# Finding the strain along [001] under uniaxial stress that gives V6SiGe (Pm-3) a target transverse strain

At which strain along [001] under uniaxial stress does the transverse strain of V6SiGe (Pm-3) reach -0.438 %, within 0.080 %? We answer this with PBE calculations in Quantum ESPRESSO 7.5. Only -2.4, -1.2, +1.2 and +2.4 % can be chosen as settings for a run.

We begin with -1.2 %, which gives 0.407 %.

The value so far is too high. Since a crystal that is stretched in one direction usually shrinks across it, the next run uses +2.4 %, which gives -0.758 %.

From the last two runs, a straight line suggests +1.4 %. We take the nearest available setting, +1.2 %, and obtain -0.407 %.

This matches the target of -0.438 % within the tolerance, so the search stops after three runs.

For reference, all of these runs are collected here in the order they were carried out.

\begin{tabular}{lr}
\hline
strain (\%) & transverse strain (\%) \\
\hline
-1.2 & 0.407 \\
2.4 & -0.758 \\
1.2 & -0.407 \\
\hline
\end{tabular}